Below, 9 crystals that contain mercury are examined one at a time until one has a maximum zone-centre phonon frequency without LO shift within 20 cm⁻¹ of 170 cm⁻¹. Each maximum zone-centre phonon frequency without LO shift is calculated with PBEsol in SIESTA 5.4.2. Earlier calculations give the mean nearest-neighbour distance for every candidate, as shown in the following table.

```
candidate,mean nearest-neighbour distance (Å)
NaCuHgTe2 (P-4m2),2.802
MgHgO2 (P3m1),2.034
Zn3HgS4 (Pm),2.357
HgSO4 (F-43m),1.603
Hg2SeS (P3m1),2.585
MgZn2HgO4 (P3m1),1.988
AuHg (NiAs type),2.796
TiHgPt2 (Heusler),2.761
ZnHgSe2 (P3m1),2.521
```

The choice is guided by what earlier results show for crystals that contain mercury: where the mean nearest-neighbour distance is larger, the maximum zone-centre phonon frequency without LO shift is mostly lower.

The first candidate is Hg2SeS, whose maximum zone-centre phonon frequency without LO shift comes out at 256 cm⁻¹. The value is too high, which points to a larger mean nearest-neighbour distance. The next choice, AuHg at 2.796 Å, yields 177 cm⁻¹. This crystal meets the target of 170 cm⁻¹, and the search stops after two runs.